Finding the biaxial strain in the (0001) plane that gives TaMoSe4 (P-6m2) a set maximum zone-centre phonon frequency without LO shift

The maximum zone-centre phonon frequency without LO shift of TaMoSe4 (P-6m2) depends on the biaxial strain in the (0001) plane. We look for the setting that gives 324 cm⁻¹, within 1 cm⁻¹. Each run uses PBE+D3(BJ) in the unnamed plane-wave code. Only a fixed set of settings is available: 0, +1, +2 and +3 %.

We begin with 0 %. This gives 335 cm⁻¹. The first run used a setting at one end of the range and gave a value that is too high. Only settings on one side remain. The next run therefore uses +1 %, which gives 330 cm⁻¹. The last two runs give a linear estimate of about +2.2 %. We choose +2 %, the closest setting, and find 324 cm⁻¹. We are within the tolerance now, and the search stops after three runs.